We ask which of 12 crystals that contain magnesium has a density of 4.18 g/cm³, within 0.10 g/cm³, and calculate the density one candidate at a time with PET-MAD-S 1.6 in UPET 0.3.1. For every candidate, we know the mean atomic mass in advance, as the table shows.

\begin{tabular}{lr}
\hline
candidate & mean atomic mass (u) \\
\hline
RbKMg4As2S2 (C222) & 43.6 \\
Mg3Hg2Se5 (I-4m2) & 86.9 \\
Mg4ZnCd3Se3S5 (Cm) & 56.1 \\
Mg4Cd5HgTe10 (C222) & 106.8 \\
RbMg2TlF6 (P4/mmm) & 45.2 \\
MgIn2S4 (spinel) & 54.6 \\
MgSn2P2 (R-3m) & 64.7 \\
MgZn (WC type) & 44.8 \\
MgZnSe2 (Cm) & 61.9 \\
Mg6TeSeS4 (P3m1) & 40.1 \\
Y2Mg3Ag5 (Amm2) & 79.0 \\
Mg2SeS (Pmmn) & 39.9 \\
\hline
\end{tabular}

The choice follows a trend in earlier results for crystals that contain magnesium: a higher mean atomic mass usually comes with a higher density. The first candidate is Mg4Cd5HgTe10, and its density comes out as 5.13 g/cm³. The result exceeds the target. We therefore pick Mg3Hg2Se5, whose mean atomic mass is lower at 86.9 u, and obtain 5.21 g/cm³. Contrary to the rule of thumb, Mg3Hg2Se5 takes the value further from the target. The mean atomic mass alone does not decide the outcome, and we continue. Since the value lies above the target, we choose a lower mean atomic mass and calculate MgSn2P2 (64.7 u), which gives 4.77 g/cm³. Too high. The next candidate, MgIn2S4, has a lower mean atomic mass (54.6 u) and yields 4.03 g/cm³. A linear estimate from the last two results suggests a mean atomic mass of about 56.6 u. Among those left, Mg4ZnCd3Se3S5 is nearest, at 56.1 u. Its result is 3.80 g/cm³. Against expectation from the mean atomic mass, the value for Mg4ZnCd3Se3S5 lies further from the target. We carry on with the search. Since the value lies below the target, we choose a higher mean atomic mass and calculate MgZnSe2 (61.9 u), which gives 4.19 g/cm³. This crystal is the one the search looks for, so it ends here.